**Tuning the density of ZnH6C2 (P2_1/c) by pressure**

To find the pressure at which ZnH6C2 (P2_1/c) had a density of 1.996 g/cm³, within 0.020 g/cm³, a series of rVV10 calculations was run in VASP 6.6.1. Runs could be performed only at 0, 1, 2, 3 and 4 GPa.

Starting at 4 GPa, the first result was 2.265 g/cm³.

Because pressure raises the density, and the value obtained so far was too high, the appropriate next setting was 3 GPa. It gave 2.193 g/cm³.

A linear estimate from the last two runs put the target at about 0.3 GPa, so the next run was made at the nearest available setting, 0 GPa. It gave 1.857 g/cm³.

Drawing a straight line through the last two results placed the target near 1.2 GPa. The closest setting available was 1 GPa, and it gave 2.008 g/cm³.

That value was close enough to 1.996 g/cm³, and no further runs were made. In total the search took four runs.